Target: maximum zone-centre phonon frequency without LO shift of HfTeSe (single layer) at 188.56 cm⁻¹ ± 1.00 cm⁻¹. Variable: biaxial strain in its plane. Method PET-OMat-S, program UPET. Runs are available only at 0, +1.5, +3 and +6 %.

Initial setting +1.5 %, result 197.35 cm⁻¹.

Above target, direction unknown from one point. Second run at +3 % gives 189.01 cm⁻¹. That meets the tolerance. No further runs needed.